The question is which strain along [0001] under uniaxial stress gives Te (P3_121) a density of 6.05 g/cm³, to within 0.01 g/cm³. I answered it with TPSSh calculations in VASP 6.6.1. Runs are only available at -1.2, 0, +1.2 and +2.4 %.

Starting at 0 %: 6.02 g/cm³. That is too low, and one run doesn't tell which way to go, so I tried -1.2 %: 5.99 g/cm³. Drawing a straight line through the last two results gives about +1.2 %. At +1.2 %, the closest setting, the result is 6.05 g/cm³. That meets the target of 6.05 g/cm³ within the tolerance, so no further runs are needed.